Here is how I looked for the share of Ge replaced by Si that brings the volume per atom of LaNi2Ge2 (Fmmm) to 17.602 Å³, within 0.070 Å³. All runs used PBE in CP2K. Runs are possible at 0, 25, 50, 75 and 100 % and at no setting in between.

At 50 %, the first result was 17.218 Å³. The value was below the target, so I added a run at 100 % to see the direction. That gave 16.556 Å³. Drawing a straight line through the last two results puts the target near 21 %, so I went to the closest setting, 25 %, and got 17.559 Å³. This lands close enough to the target of 17.602 Å³, and the search ended after three runs.